Goal: a density of 7.5 g/cm³, within 0.2 g/cm³, among 10 crystals of space group P4mm. Candidates are run singly with PBE in the unnamed plane-wave code. The table gives the known mean atomic mass of every candidate.

```
candidate  mean atomic mass (u)
TiAl3                      32.2
K2Ru2B                     58.2
Sn2As2Te                  103.0
KNb2W2                    118.5
LaTe4                     129.9
K3TaO3                     49.5
TiSi2                      34.7
Nb3B5                      41.6
Sc2GaBiO2                  66.8
PdGe3                      81.1
```

The choice is guided by earlier results for crystals of space group P4mm: where the mean atomic mass is higher, the density is mostly higher as well.

The first candidate is Nb3B5, with a density of 6.6 g/cm³.

To raise the value, K2Ru2B (mean atomic mass 58.2 u, so higher) is tried: 4.8 g/cm³.

The result for K2Ru2B moved away from the target, against the rule of thumb. Mean atomic mass is not the only factor. KNb2W2 follows, chosen for its higher mean atomic mass of 118.5 u. Result: 9.8 g/cm³.

From a straight line through the last two points, the target lies at a mean atomic mass of roughly 90.8 u. PdGe3, with 81.1 u, comes closest and gives 7.4 g/cm³.

With this result inside the tolerance, this crystal is the answer. The search ends.